To find which of 11 crystals of space group P-6m2 came to a maximum zone-centre phonon frequency without LO shift of 136.6 cm⁻¹, within 20.0 cm⁻¹, candidates were calculated singly in MACE 0.3.16 with MACE-MPA-0.

The following table lists the mean nearest-neighbour distance of every candidate, as obtained in earlier calculations.

| candidate | mean nearest-neighbour distance (Å) |
|---|---|
| In2CdGeO6 | 2.0149 |
| W3Mo5N8 | 2.1593 |
| V4ZnPbC2 | 2.2439 |
| NiAgIr6 | 2.6897 |
| MgIn2SnO6 | 2.0650 |
| Co2Ni2SiGe | 2.3313 |
| In2CdSnO6 | 2.1012 |
| NaGa2CuO4 | 1.9780 |
| RbPb2AsBr2 | 3.2351 |
| Al2InCuO4 | 1.9644 |
| La2Se2S | 2.9202 |

The choice of candidates followed earlier results for crystals of space group P-6m2, in which a larger mean nearest-neighbour distance mostly came with a lower maximum zone-centre phonon frequency without LO shift.

The search began with Al2InCuO4, which gave 722.7 cm⁻¹.

To bring the value down, RbPb2AsBr2 was calculated next, its mean nearest-neighbour distance being 3.2351 Å and thus larger. The result was 150.0 cm⁻¹.

The crystal therefore met the requirement, and the search stopped here.